**Selection of a crystal by volume per atom from crystals of four elements**

This search looked for a crystal among 11 crystals of four elements whose volume per atom came to 11.53 Å³ within 0.50 Å³, calculating each candidate in turn with PBEsol in VASP 6.6.1.

The candidates and their known values of mean atomic mass were as follows.

```
candidate            mean atomic mass (u)
NaLiSb2Se4 (Cm)                      73.7
LuTiSi2O7 (C2/c)                     35.5
ScHf2AgO6 (I-42m)                    60.6
YGeSbS4 (I-4m2)                      58.8
TiSiSn2O8 (I-4m2)                    36.8
SiGeSn2C4 (P-4m2)                    48.3
YSc4In2N7 (Cm)                       42.6
HfTiV2N4 (Pmm2)                      48.0
Al2InAsP2 (I-4m2)                    50.9
AlGa2In2P5 (Imm2)                    55.1
Ca2PdCl2O2 (I4/mmm)                  41.4
```

For crystals of four elements, earlier results showed that the volume per atom was mostly larger where the mean atomic mass was higher. The search made use of this. The first candidate was SiGeSn2C4, with a volume per atom of 13.34 Å³. The value lay above the target. YSc4In2N7, with a lower mean atomic mass of 42.6 u, was calculated next and gave 12.04 Å³. A linear estimate through the last two results suggested a mean atomic mass near 40.4 u. The nearest remaining candidate, Ca2PdCl2O2 at 41.4 u, yielded 16.68 Å³. Against the rule of thumb, the result for Ca2PdCl2O2 lay further from the target than before. The mean atomic mass thus did not account for everything, and the search proceeded. A result that high called for a lower mean atomic mass. The next candidate, LuTiSi2O7, with a mean atomic mass of 35.5 u, gave 11.75 Å³. With this result, the crystal that had been sought was found after four runs.